Searching germanium-doped crystals for a target substitution energy

Which of 15 germanium-doped crystals has a substitution energy of 3.23 eV, within 0.20 eV? We calculated the substitution energy for one candidate at a time with PET-OMat-S in UPET.

For each candidate, the change in volume per atom from earlier calculations is as follows:

```
candidate   crystal structure                                                              defect  change in volume (%)
CdCN2                    R-3m                                          Ge-doped, cell of 64 atoms                  1.64
MnCN2                    R-3m                                          Ge-doped, cell of 32 atoms                  2.91
Ti2SbP               P6_3/mmc                                          Ge-doped, cell of 32 atoms                 −1.14
SnF2                 P4_12_12                                          Ge-doped, cell of 24 atoms                 −1.15
Al2GaSb2As               Imm2                                          Ge-doped, cell of 30 atoms                  0.35
GaAlN2                   P3m1                                          Ge-doped, cell of 48 atoms                  3.51
Al4GaN5                   R3m                                          Ge-doped, cell of 40 atoms                 −0.50
ZnSb                     Pbca                                          Ge-doped, cell of 32 atoms                 −1.23
AlGa3As2P2                 Cm                                          Ge-doped, cell of 32 atoms                  0.25
RbMgBO3              P6_3/mmc                                          Ge-doped, cell of 36 atoms                  6.43
Li2SiO3                Cmc2_1                                          Ge-doped, cell of 36 atoms                  1.48
AlFe3                   Fm-3m                                          Ge-doped, cell of 32 atoms                 −0.34
TiO2                 P4_2/mnm                                          Ge-doped, cell of 24 atoms                 −1.00
AlInAsP                   R3m                                          Ge-doped, cell of 28 atoms                 −1.62
AlIn2Sb2As               P3m1  Ge-doped, +2% biaxial strain in the (0001) plane, cell of 24 atoms                 −0.68
```

Going by earlier results for germanium-doped crystals, candidates with a larger change in volume per atom should mostly have a higher substitution energy, so the choice is made on that basis. We began with Ge-doped RbMgBO3, which gives 3.79 eV. Above the target, hence a smaller change in volume per atom: Ge-doped GaAlN2, with 3.51 %, gives 6.20 eV. The rule of thumb fails for Ge-doped GaAlN2, whose result moved away from the target. Clearly the change in volume per atom is not the whole story, and the search continues. Since the value is too high, we pick a candidate with a smaller change in volume per atom. That is Ge-doped AlGa3As2P2, at 0.25 %, which yields 0.98 eV. Linearly, the target should lie at a change in volume per atom of about 1.66 %. The nearest remaining crystal is Ge-doped CdCN2 (1.64 %), which gives 3.12 eV. So this is the one, and the search is complete after four runs.